### Which biaxial strain in the (0001) plane gives the target density in GaSe (R3m)

Which biaxial strain in the (0001) plane gives GaSe (R3m) a density of 4.80 g/cm³, within 0.01 g/cm³? This is found by calculation, with rev-vdW-DF2 in VASP 6.6.1. No setting other than -1.2, 0, +1.2 and +2.4 % can be run.

A first run is made at 0 %. It gives 4.96 g/cm³. +1.2 % is tried next because the value so far is too high and stretching a crystal usually lowers its density. The result is 4.88 g/cm³. The last two runs, joined by a straight line, point to about +2.4 %. The run is made at +2.4 %, the nearest setting, and gives 4.81 g/cm³. This lies close enough to the target of 4.80 g/cm³, and the search stops after three runs.